Finding the biaxial strain in the (0001) plane that gives GePbB2O6 (R-3) a set band gap

The task: find the biaxial strain in the (0001) plane that gives GePbB2O6 (R-3) a band gap of 3.55 eV, within 0.01 eV. We calculate with rVV10 in VASP 6.6.1. All structures are first relaxed with PBE. Only then do we compute the values. The runs exist for -1.5, -1, -0.5 and 0 %, and for no other settings.

We start at 0 %. The result is 3.45 eV.

With the first run placed at the extreme end of the range and its result too low, the search could only move in one direction. -1 % was therefore tried next, giving 3.55 eV.

This lies within the tolerance of the target, so the search ends.